We look for a crystal among 13 crystals of four elements with a volume per atom of 10.7 Å³. A deviation of up to 0.6 Å³ is accepted. Each candidate is calculated separately with SIESTA 5.4.2 at the LDA level.

The mean atomic mass is already known for every candidate. It is listed below.

```
candidate	structure	mean atomic mass (u)
ZrTa2NbSi2	Fmm2	100
TiSn3Se4S4	C2/m	71
MnGaSe2Br	P2/m	73
Zn4TeSeS2	Pm	67
Al8Cu2PtRu	C222	53
InBi2SbTe6	R3m	142
KMgBO3	P6_3/mmc	20
CaLiAlP2	Pmmm	27
ReWMo2Te8	Pmm2	132
NbW3SeS7	Pm	79
Mg2ZnCdO4	R-3m	36
Nb2MoCN2	P3m1	54
Sc2GeTe2Se2	I-4m2	82
```

In earlier results for crystals of four elements, candidates whose mean atomic mass is higher mostly have a volume per atom that is larger. We rely on this when choosing.

The search begins with Sc2GeTe2Se2, which gives 25.0 Å³. Above target. The next choice is KMgBO3, with a lower mean atomic mass of 20 u. Its result is 10.6 Å³. This is the crystal the search was after. It took two runs to find it.